We search 9 crystals of space group Cmcm for a refractive index of 1.922, within 0.010, and calculate the refractive index for one candidate at a time with PBEsol in VASP.

From earlier calculations, I already know the minimum direct gap of every candidate:

| candidate | minimum direct gap (eV) |
|---|---|
| Na2SO4 | 5.279 |
| MgZnHF3 | 5.161 |
| VInO4 | 3.090 |
| Li4SiO4 | 5.333 |
| LiTaO3 | 3.719 |
| Na2SeO4 | 3.474 |
| CsAg2Br3 | 2.086 |
| Al2O3 | 4.467 |
| Na2TeO4 | 2.227 |

For crystals of space group Cmcm, earlier results link a larger minimum direct gap to a lower refractive index in most cases, and this guides the choice. For the first candidate, Na2SO4, we obtain 1.518. With the result below the target, we turn to a smaller minimum direct gap. The candidate Na2TeO4 has a minimum direct gap of 2.227 eV and gives 1.677. Since the last value is too low, the next candidate is CsAg2Br3, with a smaller minimum direct gap of 2.086 eV. We obtain 1.929. This matches 1.922 within the tolerance, so the search ends here after three runs.